# A target maximum zone-centre phonon frequency without LO shift among crystals that contain barium

Target: a maximum zone-centre phonon frequency without LO shift of 1066.6 cm⁻¹, within 20.0 cm⁻¹. Candidates: 14 crystals that contain barium. Each is calculated in turn with SevenNet-0, using SevenNet 0.13.0. Each candidate's volume per atom, as found in earlier calculations, is given in the table.

```
candidate             structure  volume per atom (Å³)
BaLiH3         cubic perovskite                  12.9
Ba2SrCaAg4Bi4              C2/m                  31.6
Ba2ZrRuO6                P4/mmm                  14.5
BaPbS2                     R-3m                  30.3
Ba3Ru2O7                 I4/mmm                  15.0
BaHfFe2Si2                 P4mm                  20.1
Ba3CdSb2O9                P-3m1                  15.0
BaPbBr2F2                  R-3m                  29.4
BaSnO2                      R3m                  21.9
BaHfSO2                  P4/mmm                  18.2
Ba2CoMoO6                 Fm-3m                  13.8
Ba2HfTaO6                 Fm-3m                  14.5
Ba2Zr3PbO9               P4/mmm                  15.2
Ba3V2O7                  I4/mmm                  14.7
```

Since earlier results for crystals that contain barium mostly pair a larger volume per atom with a lower maximum zone-centre phonon frequency without LO shift, the search is guided by the volume per atom.

For Ba3Ru2O7, the first candidate, the maximum zone-centre phonon frequency without LO shift is 506.4 cm⁻¹. To raise the result, the next crystal has a smaller volume per atom: BaLiH3, 12.9 Å³, giving 1057.4 cm⁻¹. This matches the target of 1066.6 cm⁻¹, so this crystal is the one sought. The search ends after two runs.